We want the biaxial strain in its plane at which BaSn2PbF8 (single layer) has a mean nearest-neighbour distance of 2.2310 Å. A tolerance of 0.0020 Å is allowed. The runs use PET-MAD-S 1.6+D3(BJ) in UPET. The setting is limited to a fixed set. It can take -1.5, 0, +1.5 and +3 %, and nothing in between.

The first run is at −1.5 %. It gives 2.2087 Å.

We try 0 % next, because the value is too low and stretching a crystal usually moves its atoms apart. The run gives 2.2194 Å.

A straight line through the last two runs reaches the target at about +1.6 %. The nearest available setting is +1.5 %. It gives 2.2306 Å.

The result lies within the tolerance, so the search is over.

All runs so far are collected in the table below, in order.

| strain (%) | mean nearest-neighbour distance (Å) |
|---|---|
| −1.5 | 2.2087 |
| 0 | 2.2194 |
| 1.5 | 2.2306 |